## Selecting among films with (110) faces that contain bromine by electron affinity

Which of the 11 films with (110) faces that contain bromine has an electron affinity of 1.665 eV? A result within 0.100 eV is accepted, and the electron affinity is obtained for each candidate separately from PBEsol calculations in Quantum ESPRESSO. Earlier calculations provide the band gap for every candidate, as given in the following table.

| candidate | crystal structure | film | band gap (eV) |
|---|---|---|---|
| Rb3I2Br(110) | P4/mmm | 9.1 Å | 3.3 |
| NaBr(110) | rock salt | 6.3 Å | 3.5 |
| Mg3BrF5(110) | – | 10 Å, Br at the surface | 1.1 |
| Li3Al3Br2F10(110) | – | 9 Å, Br at the surface | 4.5 |
| CsBrF(110) | I4/mmm | 6.1 Å | 2.7 |
| Cs2Ga2Br3Cl3(110) | Fmm2 | 15.0 Å | 1.0 |
| CsBr(110) | CsCl type | 9.0 Å | 3.9 |
| CuBr(110) | zinc blende | 3.9 Å | 1.4 |
| Cs2TiBr2Cl4(110) | Imm2 | 12.0 Å | 1.8 |
| SrCaPBr(110) | P4/mmm | 12.3 Å | 0.4 |
| RbBr(110) | rock salt | 12.1 Å | 3.8 |

The selection is guided by earlier results for films with (110) faces that contain bromine, in which a larger band gap mostly accompanies a smaller electron affinity. The first candidate chosen is CsBr(110). Its electron affinity is calculated as 1.317 eV. As the result is too low, NaBr(110) is taken next, its band gap of 3.5 eV being smaller. The calculation gives 2.311 eV. A straight-line estimate gives a band gap of approximately 3.8 eV for the target. Of the candidates left, RbBr(110) lies nearest, at 3.8 eV, and a value of 1.710 eV is found. The target of 1.665 eV is met by RbBr(110), for which 1.710 eV is obtained. In all, three runs were needed.